# Tuning the mean nearest-neighbour distance of Fe3Co4Pd4Pt (Pmm2) by biaxial strain in the (010) plane

The question addressed is which biaxial strain in the (010) plane brings the mean nearest-neighbour distance of Fe3Co4Pd4Pt (Pmm2) to 2.5815 Å, within 0.0030 Å. Answers are obtained from MACE-MPA-0 calculations carried out in MACE 0.3.16. Within this study, a crystal can be evaluated at -2.25, -1.5, -0.75 and 0 % only.

Starting at 0 %, one obtains 2.6343 Å.
The result up to this point is too high. Given that stretching a crystal usually moves its atoms apart, the setting −1.5 % is examined next. It gives 2.6006 Å.
A straight line through the last two results reaches the target at about −2.35 %. The nearest available setting, −2.25 %, gives 2.5805 Å.
The target of 2.5815 Å is thereby met within the tolerance, and the search stops here.